The goal is an elastic constant C12 of 199 GPa, within 4 GPa, for AlN (wurtzite). The setting to adjust is the pressure, and each run uses PBEsol in VASP. For this exercise, the available settings are limited to 0, 5, 10, 15 and 20 GPa.

The search begins at 5 GPa, which gives 158 GPa. This is too low, and a single run does not show which way to go, so a second run is made at 10 GPa. It gives 179 GPa. The last two runs, joined by a straight line, point to about 14.8 GPa. At 15 GPa, the nearest setting available, the result is 199 GPa. Since this is within the tolerance, no further runs are needed. In total the search took three runs.